To find a crystal with a transverse speed of sound of 4.031 km/s (within 0.100 km/s) among 11 crystals of space group I-4m2, I ran MACE-MPA-0 calculations in MACE, one candidate after another. For guidance, the table below gives the known mean atomic mass of each candidate.

```
candidate    mean atomic mass (u)
TaFeO4                       50.1
Al4GaP5                      33.3
In2CuBiSe2                  110.0
LuNbSi2O8                    37.7
In3SbN2                      82.4
La2ZnMo3O10                  49.4
In3SbP2                      88.0
Ga2InSbAs2                   87.6
Si2Ge3Sn                     65.5
In3SbAs2                    102.7
TiMnN                        38.9
```

I chose candidates with one trend in mind: in earlier results for crystals of space group I-4m2, those with a higher mean atomic mass tend to have a lower transverse speed of sound.

The search began with Ga2InSbAs2, giving 2.180 km/s. That is too low, so the next candidate had a lower mean atomic mass: Al4GaP5, at 33.3 u. It gave 4.050 km/s. This crystal fits the target, so no further candidates needed checking.